Using PET-OMat-S in UPET 0.3.1, we determine the biaxial strain in the (001) plane at which FeHSe2 (Pnnm) attains a volume per atom of 13.92 Å³, to within 0.04 Å³. We compute this quantity only at -2, -1, 0, +1 and +2 %.

At +2 %, the calculation yields 14.48 Å³. With the current value too high, we turn to 0 %, because stretching a crystal usually gives it more volume. This run yields 14.09 Å³.

A straight line through the last two runs reaches the target at about −0.9 %. The nearest available setting, −1 %, gives 13.90 Å³. The result meets the tolerance, and no further runs are needed.

The runs appear below in the sequence in which we performed them.

```
strain (%),volume per atom (Å³)
2,14.48
0,14.09
-1,13.90
```